Using UPET with PET-OMat-S, we search for the pressure at which NbW2CN2 (P3m1) has a mean nearest-neighbour distance of 1.9810 Å, to within 0.0008 Å. Runs can be done at 0, 2, 4 and 8 GPa, but not at any setting in between or beyond.

The first run, at 0 GPa, gives 1.9849 Å. Physics helps here: pressure usually brings the atoms closer together. As the current value is too high, we move to 4 GPa. The result is 1.9766 Å. A linear estimate from the last two runs points to about 1.9 GPa. We use 2 GPa, the nearest setting we can run, and obtain 1.9806 Å. That meets the target of 1.9810 Å. The search is complete after three runs.